We sought the strain along [001] under uniaxial stress at which the volume per atom of ZnCdSnO4 (Pmma) reaches 13.323 Å³, within 0.007 Å³, using MACE-MPA-0 calculations in MACE 0.3.16. Only the settings -3, -2, -1 and 0 % are accessible in the present set of runs.

Starting from −1 %, we obtain 13.343 Å³. At this stage the result was too high. It is known that stretching a crystal usually gives it more volume, so −3 % was chosen next, giving 13.269 Å³. At −2 %, the setting closest to the linear estimate of −1.5 %, the result is 13.306 Å³. Neither −2 % nor −1 %, which are neighbouring settings, gives a result within the tolerance, although the target of 13.323 Å³ lies between their values. The closest result is that of −2 %, namely 13.306 Å³. A linear estimate between the two points gives about −1.5 %.